Here I look among 12 crystals that contain lead for one with a minimum direct gap of 0.332 eV within 0.080 eV, calculating each candidate in turn with LDA in SIESTA. I took the crystal structures from earlier relaxations with r2SCAN.

Below is the mean atomic mass of every candidate, known before the search.

| candidate | structure | mean atomic mass (u) |
|---|---|---|
| CaSn2PbO6 | Pmm2 | 58 |
| Sr2Ti3PbO9 | P4/mmm | 45 |
| Ca2PbO4 | Pbam | 50 |
| HfSiGePbO8 | P-1 | 51 |
| ZrSnPb2O6 | Fm-3m | 72 |
| HfAg2PbO4 | P-6m2 | 83 |
| Ge2PbTe2Se | Cm | 114 |
| CaSn2PbO6 | Fm-3m | 58 |
| Zr2SnPbO6 | Pmm2 | 60 |
| Zr3SnPb2O9 | P4/mmm | 63 |
| ZnSn2Pb3S6 | P4mm | 93 |
| CaZr2PbO6 | Pmm2 | 53 |

I choose using a trend from earlier results for crystals that contain lead: where the mean atomic mass is higher, the minimum direct gap is mostly smaller. My first choice is Ca2PbO4, which gives 1.721 eV. The value is too high, so the next candidate is HfAg2PbO4, with a higher mean atomic mass of 83 u. It yields 0.472 eV. Linear estimate: a mean atomic mass of about 87 u. Among the remaining crystals ZnSn2Pb3S6 is closest, with 93 u, and I find 0.308 eV. This crystal meets the requirement, and the search ends.